## The density of InAu3 (Pmmn) as a function of share of In replaced by Sb, and where it meets the target

The aim here is a density of 15.52 g/cm³ for InAu3 (Pmmn), accurate to 0.05 g/cm³, and the setting to vary is the share of In replaced by Sb. All runs use PET-OMat-S in UPET. We should keep in mind that runs can only be made at the following settings: 0, 25, 50 and 100 %.

At 25 %, the starting point, the result is 15.34 g/cm³. The value is below the target. With a single point the direction is not yet known, so a second run follows at 50 %. It gives 15.17 g/cm³. That moved away from the target. The next run is on the other side, at 0 %, and gives 15.54 g/cm³. That lies within the tolerance of the target, so the search ends here.